Finding the right shear strain between [1-100] and [11-20] for a chosen minimum direct gap in In2O3 (R-3c)

We want the shear strain between [1-100] and [11-20] at which In2O3 (R-3c) has a minimum direct gap of 1.041 eV, to within 0.005 eV, and we find it with PBEsol calculations in VASP. The possible settings are 0, +2.25, +4.5 and +6.75 %. Runs at other values are not an option.

The search opens at 0 %, with a result of 1.142 eV. The opening run sat at one end of the range of settings, and its value was too high. With only one direction left to explore, we move to +2.25 %, which produces 1.111 eV. A linear estimate from the last two runs points to about +7.3 %. The nearest setting we can use is +6.75 %, and it gives 1.044 eV. With this result inside the tolerance, the search is complete after three runs.